We calculate the volume per atom of Si3SnO8 (Fmm2) with SevenNet-l3i5 in SevenNet at several values of the pressure, and stop when it reaches 19.87 Å³ within 0.04 Å³. We restrict the search to 0, 1, 2, 3 and 4 GPa, since the setup allows runs at these settings only.

The first run, at 3 GPa, gives 19.64 Å³. The last run leaves the value too low. It is known that pressure lowers the volume per atom. Accordingly, the next run takes 1 GPa, giving 20.09 Å³.

By a linear estimate, the target lies at about 2.0 GPa. The run at 2 GPa, the nearest available setting, gives 19.87 Å³. This is within the tolerance, so the search ends.